Finding a crystal with a wanted maximum atomic spin moment among films that contain platinum

We calculate the maximum atomic spin moment of 14 films that contain platinum with PBEsol in Quantum ESPRESSO, one candidate at a time, until one comes within 0.090 μB of 1.864 μB. Here is the density of states near the Fermi level for each candidate, as found in earlier calculations.

| candidate | crystal structure | film | DOS within 0.2 eV of the Fermi level (states/eV per atom) |
|---|---|---|---|
| FePt(11-20) | R-3m | 9.4 Å | 0.885 |
| CrPtSb2(10-10) | P-3m1 | 7.1 Å | 0.478 |
| Ti2Co3Pt(110) | – | 12 Å, Pt at the surface | 0.880 |
| NiPdPt(0001) | – | 13 Å, Pd at the surface | 1.595 |
| Fe3Ni2Pt(100) | Pmma | 5.5 Å | 1.004 |
| Fe2PdPt(110) | Pmmm | 6.5 Å | 0.853 |
| CoNiPt2Si2(11-20) | R3m | 7.7 Å | 0.646 |
| Fe3Pt(111) | Cu3Au type | 4.2 Å | 1.235 |
| Ni3PdPt2(100) | – | 8 Å, Pt at the surface | 1.495 |
| CoNiPt(11-20) | P3m1 | 6.5 Å | 1.196 |
| Co3Pt2Si(110) | – | 11 Å, Si at the surface | 1.279 |
| Fe2CoPt(110) | Pmmm | 6.3 Å | 0.813 |
| MnAlPt(11-20) | P6_3/mmc | 8.6 Å | 0.718 |
| FeNi2Pt(110) | Pmmm | 4.2 Å | 1.035 |

For films that contain platinum, earlier calculations suggest that as density of states near the Fermi level rises, maximum atomic spin moment tends to fall. The choice of the next candidate follows this trend.

First up is NiPdPt(0001). The calculation gives a maximum atomic spin moment of 0.973 μB.

Below target. Going to a lower density of states near the Fermi level, we calculate Co3Pt2Si(110) (1.279 states/eV per atom) and get 1.843 μB.

This is the crystal we were looking for, and the search ends here.